Tuning the minimum direct gap of SiC (wurtzite) by pressure

This section determines the pressure at which the minimum direct gap of SiC (wurtzite) reaches 3.88 eV, within 0.01 eV, using PBEsol calculations in ABINIT. Calculations are available only at the settings 0, 5, 10 and 20 GPa.

A first calculation at 10 GPa yields 3.95 eV. The value is above the target, but one result cannot show how the setting should change. A second run at 0 GPa gives 3.87 eV.

The target of 3.88 eV is thereby met within the tolerance, and the search ends after two runs. Between the calculated points, the exact target of 3.88 eV corresponds to roughly 1.25 GPa.